Identifying a crystal with the required elastic constant C11 from among crystals of two elements

Which of 14 crystals of two elements has an elastic constant C11 of 123.4 GPa, within 10.0 GPa? Candidates are calculated one by one, using MACE-MPA-0 in MACE. The table below lists the volume per atom of every candidate, as obtained in earlier calculations.

| candidate | volume per atom (Å³) |
|---|---|
| TiMo3 (Pm-3n) | 15.86 |
| NiRu2 (P-3m1) | 13.15 |
| GaRu3 (P6_3/mmc) | 14.10 |
| AgSe3 (Im-3m) | 21.85 |
| TaC (WC type) | 11.60 |
| ThPd3 (P6_3/mmc) | 18.71 |
| Fe2Ni3 (R-3m) | 11.34 |
| MoPb2 (P6_422) | 22.56 |
| ThS (rock salt) | 23.44 |
| ScGa3 (Cu3Au type) | 17.56 |
| CuIr (WC type) | 13.36 |
| ZrN (rock salt) | 12.24 |
| Nb15Al (Pm-3m) | 18.08 |
| SnO2 (P4_2/mnm) | 12.53 |

Among crystals of two elements, a larger volume per atom has generally gone with a lower elastic constant C11 in earlier results, and the search is steered accordingly. The first candidate is SnO2, with an elastic constant C11 of 218.8 GPa. Since the value is too high, the search moves to a larger volume per atom and takes TiMo3 (15.86 Å³), which yields 351.8 GPa. The result for TiMo3 does not follow the trend with volume per atom, so the volume per atom is clearly not all that counts. Since the value is too high, the search moves to a larger volume per atom and takes MoPb2 (22.56 Å³), which yields 92.7 GPa. From the last two results, a linear estimate puts the target at a volume per atom of roughly 21.77 Å³. Among those left, AgSe3 is nearest with 21.85 Å³. It yielded 128.8 GPa. That matches the target of 123.4 GPa, so this is the crystal being looked for.